Among 12 crystals that contain bismuth, I looked for one with a minimum direct gap of 3.358 eV to within 0.100 eV, running r2SCAN+D4 in VASP on one candidate after the other. All geometries come from an earlier relaxation with r2SCAN+D3(BJ). The following list gives the mean atomic mass of each candidate, known in advance.

```
candidate     structure  mean atomic mass (u)
Bi2Sb2Te5Se          Pm                137.85
Bi4Te3O3            R3m                126.67
AgBiPCl             R3m                 95.82
BiSb5Te9             Cm                131.08
CuBiSeCl2          Cmcm                 84.48
BiBrO              Pnma                101.63
Bi2SeO5            Aem2                 72.12
BiSbTe3          P2_1/m                142.71
BiSbTe3             R3m                142.71
BiSbTe3            P2/m                142.71
Bi2Sb4Te8Se          Cm                133.65
Bi3SbTeSe3S2         Cm                117.73
```

The choice follows a trend seen in earlier results for crystals that contain bismuth: those with a higher mean atomic mass mostly have a smaller minimum direct gap.

The first candidate is BiSbTe3 (P2/m), with a minimum direct gap of 0.475 eV. The last result lies below the target. Going to a lower mean atomic mass, the choice is CuBiSeCl2 with 84.48 u, giving 0.872 eV. To bring the value up, the next candidate has a lower mean atomic mass: Bi2SeO5 (72.12 u). The result is 3.295 eV. The value is acceptably close to 3.358 eV, which makes this crystal the answer.